Finding the biaxial strain in the (0001) plane that gives ZrHfTi2Nb2N6 (P3m1) a chosen density

Using PBEsol in VASP, I searched for the biaxial strain in the (0001) plane at which ZrHfTi2Nb2N6 (P3m1) has a density of 8.31 g/cm³, within 0.02 g/cm³. I can only run the calculation at the following settings: -2.4, -1.2, 0, +1.2 and +2.4 %.

A first calculation at -1.2 % gives 8.52 g/cm³.
The current value is too high. From physics, stretching a crystal usually lowers its density. The next setting is therefore 0 %, and there the value is 8.40 g/cm³.
Taking the last two runs and joining them by a straight line gives about +0.9 % for the target. Running +1.2 %, the closest available, gives 8.30 g/cm³.
The result meets the target of 8.31 g/cm³ within the tolerance, so the search ends after three runs.